Which of 11 crystals of space group I4_1/amd has a density of 8.129 g/cm³, within 0.500 g/cm³? To answer this, PBE calculations in the unnamed plane-wave code were run for one candidate at a time. The mean atomic mass of each candidate was already known and is listed below.

| candidate | mean atomic mass (u) |
|---|---|
| Os | 190.23 |
| NbP2 | 51.62 |
| NbP | 61.94 |
| ZrSi2 | 49.13 |
| ZrF2 | 43.07 |
| ZnRe2 | 145.93 |
| In | 114.82 |
| Hf | 178.49 |
| Re | 186.21 |
| BeRh2 | 71.61 |
| Ga2B | 50.09 |

The search drew on earlier results for crystals of space group I4_1/amd, in which a higher mean atomic mass mostly coincided with a higher density.

1. Candidate 1, ZrSi2, gave a density of 4.728 g/cm³.
2. Too low. A higher mean atomic mass was sought, and BeRh2, at 71.61 u, gave 9.580 g/cm³.
3. A straight line through the last two results put the target at a mean atomic mass of about 64.89 u. Of the remaining candidates, NbP came nearest (61.94 u) and gave 6.412 g/cm³.

The search ended without a match. Based on the results so far and the rule that guided the search, the wanted crystal was expected to have a mean atomic mass between 61.94 u and 71.61 u, but no untried candidate fell in that range. The closest result was that of BeRh2, at 9.580 g/cm³.